Which of 11 crystals of space group R-3m has a density of 7.88 g/cm³, within 0.20 g/cm³? The search answers this by calculating one candidate at a time with r2SCAN in the unnamed code.

Each candidate appears below with its known mean atomic mass.

| candidate | mean atomic mass (u) |
|---|---|
| CsCd4As3 | 100.9 |
| Ta3C2 | 113.4 |
| MgPb | 115.8 |
| AgMo | 101.9 |
| B4C | 11.1 |
| Pt4GeTe5 | 149.1 |
| HfNi3 | 88.6 |
| HgAsSe2 | 108.4 |
| Y2Ni3S2 | 59.7 |
| Sc2GaIn2N5 | 45.9 |
| AlCu | 45.3 |

Within crystals of space group R-3m, the density is mostly higher where the mean atomic mass is higher. This rule from earlier results directs the search.

The first run is for Pt4GeTe5. It gives 11.24 g/cm³. Too high a value calls for a lower mean atomic mass. The next candidate is HgAsSe2, at 108.4 u. The result is 7.78 g/cm³. This value is close enough to the target. No further crystal is checked.